## The minimum optical phonon frequency of crystals that contain arsenic and the choice of one crystal to match a target

The target was a minimum optical phonon frequency of 146.0 cm⁻¹, with a tolerance of 3.0 cm⁻¹, and the candidates were 10 crystals that contain arsenic. Each run used PBEsol in Quantum ESPRESSO and covered a single candidate.

Earlier calculations had given the bulk modulus for every candidate. These values are collected in the following table.

| candidate | structure | bulk modulus (GPa) |
|---|---|---|
| B3AsP2 | Pmm2 | 159.70 |
| Al4Sb3As | R3m | 57.02 |
| Al3AsP2 | I-4m2 | 81.86 |
| Al2GaBiAs2 | I-4m2 | 59.18 |
| Ca4SbAsO | I4mm | 53.72 |
| GaAlAs2 | P3m1 | 71.41 |
| Al3In2As3P2 | R3m | 69.85 |
| Al2SbAs | R3m | 60.88 |
| Al3AsP2 | Imm2 | 81.89 |
| Al3Ga2As3P2 | R3m | 76.85 |

Earlier data on crystals that contain arsenic showed a higher bulk modulus mostly paired with a higher minimum optical phonon frequency. The next candidate was chosen with this in mind.

Starting with Al2GaBiAs2, we found a minimum optical phonon frequency of 47.5 cm⁻¹.

The value lay below the target, so the search moved to a higher bulk modulus. For B3AsP2, with 159.70 GPa, the calculation gave 145.6 cm⁻¹.

The result was within the tolerance of the target, which identified this crystal as the one sought.